Finding the strain along [0001] under uniaxial stress that gives Y2Te2O (P-6m2) a target band gap

Problem: find the strain along [0001] under uniaxial stress for which the band gap of Y2Te2O (P-6m2) is 0.986 eV, within 0.010 eV. Method: calculations with r2SCAN, carried out in VASP 6.6.1. Keep in mind that the crystal can be computed at -2, -1, 0, +1 and +2 % only.

A first run is made at 0 %, and it gives 0.874 eV.
The value is below the target. With only one run, the direction is not yet known, so we try +1 % as well and obtain 0.819 eV.
A linear estimate based on the last two runs gives about -2.0 %. Running at the nearest setting, -2 %, yields 0.992 eV.
This is within the tolerance of the target, so the search ends here.

The table below lists every run described above, in the order in which it was made.

```json
[
  {"strain (%)": 0, "band gap (eV)": 0.874},
  {"strain (%)": 1, "band gap (eV)": 0.819},
  {"strain (%)": -2, "band gap (eV)": 0.992}
]
```